The aim is to identify, among 10 crystals that contain antimony, a crystal whose density is 1.7 g/cm³ to within 0.1 g/cm³. Candidates are calculated one after another with PBE using the unnamed plane-wave code. The following table gives the known mean atomic mass for all candidates.

| candidate | mean atomic mass (u) |
|---|---|
| Li5GaSb2 (F-43m) | 43.49 |
| Sb5Se (P6/mmm) | 114.63 |
| InSb3 (I4/mmm) | 120.03 |
| Ge2Sb2Te (P6/mmm) | 103.28 |
| SiSbTe2 (P-3m1) | 101.26 |
| In2SbAs (I-42d) | 106.58 |
| SbP (CsCl type) | 76.37 |
| InReSb2Te (P-4m2) | 134.43 |
| GaB3Sb4 (P3m1) | 73.65 |
| Ti3Sb2Se3 (P-3m1) | 78.00 |

The choice of candidate is guided by earlier results for crystals that contain antimony: where the mean atomic mass is higher, the density is mostly higher as well. For InSb3, the first crystal calculated, the density is 7.1 g/cm³. As the result exceeds the target, the next candidate should have a lower mean atomic mass. Li5GaSb2, with 43.49 u, yields 1.7 g/cm³. As the result falls within the tolerance, this crystal is the one the search was for.